Calculations with PBE+D3(BJ) in VASP 6.6.1 are used to find the pressure at which WMoSe2S2 (P3m1) has a density of 7.57 g/cm³, within 0.01 g/cm³. The available settings are limited to 0, 0.5, 1, 1.5 and 2 GPa.

The first run, at 0 GPa, gives 7.50 g/cm³. Because pressure raises the density, and the value so far is too low, the search was moved to 1 GPa. A value of 7.64 g/cm³ was found.

The last two runs, joined by a straight line, point to about 0.50 GPa. The nearest setting that can be used is 0.5 GPa, where 7.57 g/cm³ is found. The tolerance is met, and the search is concluded after three runs.